At which share of In replaced by Al does the band gap of In2O3 (Pbcn) reach 2.8 eV, within 0.1 eV? You answer this with HSE06@PBE calculations in GPAW 26.7.0. All calculations use geometries relaxed beforehand with PBEsol. For this task, you pick your runs from 0, 12.5, 62.5, 75 and 100 % and from nothing else.

You start at 0 % and obtain 2.4 eV. Since the first run sits at an end of the available range and falls short of the target, the search continues on the one side that is left. The next run uses 62.5 % and gives 4.6 eV. The last two runs, joined by a straight line, suggest about 11 %. The closest available choice is 12.5 %, and it yields 2.7 eV. With this result the search is complete.